# Finding the right pressure for the mean nearest-neighbour distance of LaLuAl2O6 (P-3m1)

At what pressure does the mean nearest-neighbour distance of LaLuAl2O6 (P-3m1) reach 1.9112 Å, within 0.0030 Å? Calculations with r2SCAN in VASP answer the question. The calculations could be run only at 0, 5, 10, 15 and 20 GPa.

The search begins at 0 GPa, which gives 1.9392 Å. So far the value is too high. Physics tells us that pressure usually brings the atoms closer together. That points the search toward 5 GPa. The run there gives 1.9245 Å.

By a linear estimate, the target lies near 9.5 GPa. The next run uses the closest setting, 10 GPa. It returns 1.9112 Å. That counts as a match for 1.9112 Å. The search stops after three runs.